### Finding the biaxial strain in the (001) plane that gives LaTiAlPbO6 (P4_2/mmc) a chosen band gap

The band gap of LaTiAlPbO6 (P4_2/mmc) should come to 2.181 eV, within 0.008 eV. The question is which biaxial strain in the (001) plane achieves this. Runs with PBEsol in VASP are used to find out. The search is limited to -3, -2, -1 and 0 %. Runs cannot be made at any other setting.

The first run is at −3 %. It gives 2.027 eV. Run one sat at the edge of the available settings. It came out too low. The remaining candidates all lie on one side. Next is −2 %. Its value is 2.079 eV. The last two runs define a straight line. It meets the target near 0.0 %. The run is made at 0 %, the nearest setting, and gives 2.183 eV. This is within the tolerance. The search ends.